The question is at which biaxial strain in the (111) plane the strain normal to the plane of CdSe (zinc blende) reaches -1.416 %, within 0.100 %. I approached it with PBEsol calculations in VASP. The available settings are limited to -1.5, -0.75, +0.75 and +1.5 %, so the answer has to be taken from among these.

At -1.5 %, the calculation gives 1.373 %. Because a crystal that is stretched in a plane usually gets thinner across it, and the current value is too high, the appropriate next step is +0.75 %. The run there gives -0.677 %. Linearly, the target would be reached at about +1.56 %. The nearest setting available is +1.5 %, and it yields -1.346 %. This lies within the tolerance, so the search ends here.

The table that follows lists each of the runs described above, in the order in which they were carried out.

```
strain (%)	normal strain (%)
-1.5	1.373
0.75	-0.677
1.5	-1.346
```